Below, the biaxial strain in the (010) plane is varied for ZrSi2Ge2SnN8 (Pm) until its volume per atom lies within 0.060 Å³ of 13.096 Å³. The calculations were done in the unnamed plane-wave code with PBE. Keep in mind that runs exist for -3, -1.5, 0, +1.5 and +3 % only.

The search begins with a run at 0 %. The result is 13.416 Å³. We know that stretching a crystal usually gives it more volume. With the value too high, the next run uses -1.5 % and gives 13.102 Å³. This is within the tolerance, so the search stops here.